The aim was to find the pressure at which Mg3BiAs2P (P-6m2) attained a maximum zone-centre phonon frequency without LO shift of 451 cm⁻¹ within 1 cm⁻¹. Calculations were performed with r2SCAN in VASP. Only the settings 0, 0.5, 1, 1.5 and 2 GPa were available for the calculations.

The starting point was 0 GPa, with a result of 427 cm⁻¹. Since the opening run at an outermost setting fell short of the target, the search continued on the one remaining side, with 0.5 GPa, which yielded 434 cm⁻¹. A linear estimate based on the last two runs gave about 1.71 GPa, and the next calculation was made at the nearest setting, 1.5 GPa. It gave 445 cm⁻¹. A straight line through the last two runs reached the target at about 2.05 GPa. The nearest available setting, 2 GPa, gave 451 cm⁻¹. The result was accordingly accepted as matching the target of 451 cm⁻¹, and the search was stopped.